### Which of the films with (11-20) faces has the wanted ionisation energy

Of 12 films with (11-20) faces, I want the one whose ionisation energy is 4.51 eV, within 0.09 eV. Calculations with optB88-vdW in CP2K are done for one candidate at a time. Before these calculations, all structures were relaxed with r2SCAN. The following table shows the band gap of the candidates, as obtained in earlier calculations.

| candidate | crystal structure | film | band gap (eV) |
|---|---|---|---|
| Pb2TeS(11-20) | R-3m | 10.9 Å | 0.2 |
| Al4PN3(11-20) | P3m1 | 8.2 Å | 1.1 |
| BaAgAs(11-20) | P6_3/mmc | 9.0 Å | 0.3 |
| InBP2(11-20) | R3m | 3.6 Å | 1.2 |
| Al2GaAsP2(11-20) | P3m1 | 5.9 Å | 0.6 |
| SrBi2O6(11-20) | P-31m | 8.4 Å | 0.7 |
| ZnCd4Te5(11-20) | R3m | 4.5 Å | 2.2 |
| TaSiC2(11-20) | R3m | 6.4 Å | 0.2 |
| GaCuO2(11-20) | R-3m | 7.4 Å | 0.5 |
| Cs2O(11-20) | R-3m | 10.3 Å | 0.7 |
| CdSnAs2(11-20) | R-3m | 4.0 Å | 1.3 |
| Sr2Au2AsP(11-20) | P-6m2 | 8.8 Å | 0.4 |

For films with (11-20) faces, those whose band gap is larger have mostly had an ionisation energy that is higher as well, according to earlier results. That guides which candidate comes next.

Al2GaAsP2(11-20) is calculated first and gives 5.66 eV. Above target. The next choice is Pb2TeS(11-20), with a smaller band gap of 0.2 eV, giving 4.48 eV. The search is complete after two runs, since this crystal is the one that was looked for.